At which pressure does the minimum direct gap of CO2 (Pa-3) reach 7.584 eV, within 0.030 eV? We answered this with calculations using LDA in PySCF. We took structures that had already been relaxed with HSE06+D3. The available runs are restricted to 0, 2, 4 and 8 GPa, and intermediate settings were not computed.

The first run, at 0 GPa, gives 8.135 eV.

With the first run at an extreme setting giving too high a value, there was only one way to go, and 4 GPa was run next, giving 7.796 eV.

A straight line through the last two runs reaches the target at about 6.5 GPa. The nearest available setting is 8 GPa, which gives 7.602 eV.

This is within the tolerance, which ends the search after three runs.